This search aims to find which of 16 crystals of space group R3m reaches a mean nearest-neighbour distance of 1.79 Å, to within 0.03 Å. The calculations use PET-MAD-S 1.6+D3(BJ) in UPET 0.3.1, one crystal after another. What is known beforehand is the mean atomic mass of each crystal, listed in the table below.

```
candidate    mean atomic mass (u)
Zn7Se3S4                       59
Cd7Se2S5                       79
Zn3Cd2S5                       58
BaCaNCl                        57
Bi4Te5Se                      155
ZnSe                           72
In5Sb2P3                       91
ZnSnSe2                        86
TaVW2O11                       52
ZnTe                           96
MoSe2                          85
InS                            73
ZnCdO2                         52
Al3Ga2As5                      60
MgCd4Te3Se2                   101
GaInSe2                        86
```

Among crystals of space group R3m, the mean atomic mass and the mean nearest-neighbour distance tend to rise together in earlier results, so a higher mean atomic mass points to a larger mean nearest-neighbour distance. This helps decide where to look.

1. First in line is MgCd4Te3Se2, with a calculated mean nearest-neighbour distance of 2.69 Å.
2. Being too high, the result points towards a lower mean atomic mass, so TaVW2O11 is tried next. Its mean atomic mass is 52 u, and it yields 1.78 Å.

This is within the tolerance of the target value, so this crystal is the answer.